## Locating the biaxial strain in the (0001) plane that gives SiC5 (P3m1) a chosen mean nearest-neighbour distance

This brief seeks the biaxial strain in the (0001) plane that brings the mean nearest-neighbour distance of SiC5 (P3m1) to 1.598 Å within 0.001 Å, using PBEsol in SIESTA 5.4.2. The choice of setting is confined to -1.5, -0.75, 0, +0.75 and +1.5 %.

Starting at -0.75 % gives 1.595 Å. So far the value is too low. It is known that stretching a crystal usually moves its atoms apart. Accordingly, +0.75 % is tried next and gives 1.601 Å.

From the last two runs, a linear estimate places the target at roughly 0.00 %. The run at 0 %, the nearest setting, yields 1.598 Å. The result is close enough to the target, and no further runs are needed.

The table below gives every run, in chronological order.

\begin{tabular}{lr}
\hline
strain (\%) & mean nearest-neighbour distance (Å) \\
\hline
-0.75 & 1.595 \\
0.75 & 1.601 \\
0 & 1.598 \\
\hline
\end{tabular}